### Setting the band gap of BaSrTi2O6 (Fm-3m) through the choice of pressure

Target: a band gap of 1.823 eV for BaSrTi2O6 (Fm-3m), give or take 0.004 eV. The setting to find is the pressure. Calculations are done with PBE in Quantum ESPRESSO. The available settings are 0, 2.5, 5 and 7.5 GPa. There are no runs at any other setting.

We start at 0 GPa. That gives 1.795 eV.

Too low at an extreme setting means the search can only move one way. The next run uses 2.5 GPa and returns 1.824 eV.

That is within the tolerance, so the search stops here.